This workflow looks for the biaxial strain in the (001) plane that brings the minimum direct gap of AlGa2As2P (I-4m2) to 0.79 eV, with a tolerance of 0.02 eV. The calculations use PBE in Quantum ESPRESSO 7.5. Only the settings 0, +1, +2 and +3 % can be computed.

The first run, at 0 %, gives 1.08 eV. With the first run at the edge of the available settings already too high, the search can only continue in one direction. It proceeds to +1 %, where the result is 0.95 eV. A linear estimate from the last two results places the target near +2.2 %. The next run is therefore at +2 %, the closest setting available, and it gives 0.80 eV. At +2 % the value is 0.80 eV, which is within the tolerance. The search is complete after three runs.